**Searching crystals of space group P1 for a set longitudinal speed of sound**

We searched 13 crystals of space group P1 for a longitudinal speed of sound of 6.48 km/s within 0.20 km/s, running MACE-MPA-0 in MACE on one candidate at a time. Earlier calculations had given the mean nearest-neighbour distance for every candidate, as listed below.

| candidate | mean nearest-neighbour distance (Å) |
|---|---|
| GaBiSb2Se6 | 2.5448 |
| PdPt3Te7Se | 2.7100 |
| Zr3HfTe2S2O4 | 2.2981 |
| V2WMoO8 | 1.9972 |
| ZrTi2Si3O12 | 1.6916 |
| ScAl6Ga4InN12 | 1.9243 |
| Hf2NbWO8 | 2.0644 |
| BPSO3 | 1.5671 |
| MgZnCdO3 | 2.0223 |
| MgCd2HgS4 | 2.5237 |
| NaLiLa2Hf4O12 | 2.1303 |
| Na2Ga2SiGe3O12 | 1.8108 |
| ZnCd2Hg3Te6 | 2.7982 |

Earlier results for crystals of space group P1 showed that those with a larger mean nearest-neighbour distance mostly had a lower longitudinal speed of sound, and this guided the choice. First, PdPt3Te7Se was calculated and gave 3.33 km/s. The value fell short of the target, so we moved to a smaller mean nearest-neighbour distance and took V2WMoO8 (1.9972 Å), which gave 6.57 km/s. With this result the crystal was identified, and the search was complete.